One at a time, 11 crystals that contain rhenium are calculated with WC in FLEUR until one has a density of states near the Fermi level of 0.30 states/eV per atom, within 0.02 states/eV per atom. All structures had first been relaxed, using PBEsol.

The mean atomic mass of each candidate is already known:

```
candidate	structure	mean atomic mass (u)
CsRe2P2	I4/mmm	113.5
ZnRe	CsCl type	125.8
AlRe2B2	Cmmm	84.2
ReW3	P2/m	184.4
ReB2	P6_3/mmc	69.3
Zr2Nb2ReW	C2/m	123.1
Re2W	Fmmm	185.4
Ni2ReSn	Heusler	105.6
MgReBiSb	I4/mmm	135.3
Cd2ReC2	Imm2	87.0
Zr2Cr2ReW	C2/m	109.4
```

For crystals that contain rhenium, earlier results link a higher mean atomic mass to a higher density of states near the Fermi level in most cases, which guides the choice of candidate.

The search starts with Cd2ReC2: 0.39 states/eV per atom.

This is more than the target, which points toward a lower mean atomic mass. ReB2, with 69.3 u, gives 0.21 states/eV per atom.

A straight line through the last two results puts the target at a mean atomic mass of about 78.1 u. Of the crystals left, AlRe2B2 comes nearest (84.2 u), and it gives 0.31 states/eV per atom.

The search therefore ends here with the crystal sought.